The share of S replaced by Te is to be found at which Cu3SbS4 (I-42m) has a lattice parameter c of 10.7266 Å, within 0.0700 Å. Calculations are done with r2SCAN in VASP 6.6.1. No settings other than 0, 25, 50, 75 and 100 % are available for runs.

First, 100 % is tried, giving 12.0873 Å. The result from the first run, made at one end of the settings, is too high. The search is thus confined to one side, and 50 % follows. The value obtained is 11.4070 Å.

Not far enough yet. Continuing in the same direction, the run at 25 % gives 11.1002 Å. The direction was right, the step too short. The next run, at 0 %, gives 10.7438 Å. With this, the target of 10.7266 Å is matched within the tolerance. The search ends here.